Which of 15 crystals of space group Pmn2_1 has a minimum direct gap of 4.1 eV, within 0.1 eV? The minimum direct gap is calculated with HSE06@PBE in GPAW, one candidate at a time. All calculations used structures previously relaxed with PBEsol. The mean atomic mass of each candidate is already known and listed below.

```
candidate   mean atomic mass (u)
AgBiF4                     65.47
Ba2CdHgO4                  81.46
MgTa2O6                    53.58
Ba2CdHgS4                  89.49
Si3Ge                      39.22
Ba2CdHgTe4                137.26
LiBiTeSe                  105.62
TaNbO5                     50.55
In2PBr                     85.13
InHO2                      36.96
HfSiO4                     45.10
Ba2CdHgSe4                112.94
KAsF4                      31.67
AgSbF4                     50.94
GaHO2                      25.68
```

For crystals of space group Pmn2_1, earlier results suggest that a higher mean atomic mass usually comes with a smaller minimum direct gap, so the choice follows that trend. The calculation for Ba2CdHgTe4, the first candidate, gives a minimum direct gap of 1.6 eV. The value is too low. Moving to a lower mean atomic mass, we calculate Ba2CdHgS4, whose mean atomic mass is 89.49 u, and obtain 2.4 eV. A candidate with a lower mean atomic mass should bring the value up. The next one is MgTa2O6, whose mean atomic mass is 53.58 u, and it gives 5.1 eV. The last two points, taken on a straight line, give about 66.88 u as the mean atomic mass for the target. The nearest remaining crystal is AgBiF4, at 65.47 u, and it yields 4.1 eV. With a result this close to 4.1 eV, this crystal is the one looked for, and the search is complete.